# Target band gap for Hf2GeSnO8 (Cmmm): a search over the biaxial strain in the (001) plane

To find the biaxial strain in the (001) plane for which the band gap of Hf2GeSnO8 (Cmmm) is 3.770 eV (within 0.004 eV), I ran a series of HSE06@PBE calculations in GPAW. All calculations used structures that had previously been relaxed with PBEsol. Only -0.5, 0, +0.5 and +1 % can be used as settings.

I started at +1 %, which gives 3.741 eV. The value from the first run, taken at an end of the range, was too low. The settings left to try all lie on the same side of it. Of these, 0 % is next, with a result of 3.799 eV. A linear estimate from the last two points gives about +0.50 %, so I chose the nearest available setting, +0.5 %. This yields 3.771 eV. That is close enough to the target of 3.770 eV, and no further runs were needed.